Using VASP 6.6.1 with PBEsol, we look for the pressure at which the minimum direct gap of Sr2ZrHfO6 (Fm-3m) comes to 3.562 eV, to within 0.007 eV. At settings other than 0, 5, 10 and 15 GPa, no runs can be done.

With 15 GPa as the starting point, the value is 3.597 eV. Too high: that was the outcome of the first run, made at the end of the available range. With the search now confined to one side, 10 GPa is tried next and gives 3.559 eV. This falls within the tolerance, so the search for 3.562 eV ends with two runs. Exactly 3.562 eV would correspond, by interpolation, to about 10.39 GPa.